In this exercise, the pressure is varied until the Fermi velocity of MnZnAlCu (P4mm) lies within 0.010 ×10⁵ m/s of 4.426 ×10⁵ m/s. The Fermi velocity is calculated with PBE in SIESTA. For this exercise, the available settings are limited to 0, 4, 8 and 12 GPa.

The first run, at 0 GPa, gives 4.560 ×10⁵ m/s.

Since the starting setting was an extreme one and its result came out too high, the search can only move in one direction. Trying 4 GPa gives 4.428 ×10⁵ m/s. This result lies within the tolerance, and the search ends here.